Tuning the density of MoB2 (P6_3/mmc) by pressure

At which pressure does the density of MoB2 (P6_3/mmc) come to 7.33 g/cm³? The tolerance is 0.02 g/cm³. Runs are done with PBEsol in Quantum ESPRESSO 7.5. Calculations can be done for 0, 4, 8 and 16 GPa and for no other settings.

The first run is at 0 GPa. It gives 7.23 g/cm³. The result is too low. From physics, pressure raises the density. That points to 8 GPa as the next setting. 8 GPa gives 7.41 g/cm³.

A straight line through the last two runs reaches the target at about 4.4 GPa. The nearest available setting is 4 GPa. It gives 7.32 g/cm³. The value is within the tolerance. The target was 7.33 g/cm³. Runs made: three runs.